I used PET-OMat-S+D3(BJ) in UPET to find which of 12 crystals that contain sulfur reaches a mean nearest-neighbour distance of 2.337 Å. The tolerance was 0.008 Å, and each run covered one candidate.

For all candidates, the mean atomic mass is known beforehand:

```
candidate            mean atomic mass (u)
MgZn2CdSe2S2 (P3m1)                 61.19
WMoSe2S2 (Pm)                       83.64
Mg2TeS (P3m1)                       52.07
Ag3SbS3 (R3c)                       77.36
Al5AuS8 (F-43m)                     42.03
MgCdSeS (R3m)                       61.94
Al8Se5S3 (P3m1)                     44.18
ZrHfSn4Se4S8 (Cm)                   73.16
CdAu2SnS4 (I-42m)                   94.16
Cd6Te2SeS3 (P31m)                   92.07
Ga2In6Se5S3 (Pm)                    82.46
MoSeS (Imm2)                        68.99
```

I went by a trend seen in earlier results for crystals that contain sulfur. Those with a higher mean atomic mass mostly have a larger mean nearest-neighbour distance.

I started with Ag3SbS3, which gives 2.433 Å. Too high, so I picked Mg2TeS, whose mean atomic mass is lower at 52.07 u. Its result is 2.523 Å. Mg2TeS took the result further from the target. That shows the mean atomic mass is only a rough guide. Since the result is too high, the next candidate has a lower mean atomic mass. I chose Al5AuS8 (42.03 u), which gives 2.335 Å. So this is the crystal that meets 2.337 Å.